The question addressed is at which pressure the volume per atom of ZrHfCN (P4/mmm) reaches 12.235 Å³, within 0.010 Å³. This is answered by PBE calculations in CP2K. Runs are possible at 0, 1.5, 3 and 4.5 GPa and at no other settings.

A first run was made at 0 GPa, giving 12.379 Å³. With the value so far being too high, the search is moved towards 1.5 GPa, because pressure lowers the volume per atom. This run gives 12.305 Å³. The linear estimate based on the last two runs is about 2.9 GPa. Since 3 GPa is the nearest available setting, it was chosen, giving 12.233 Å³. The tolerance is met, so the search is ended here.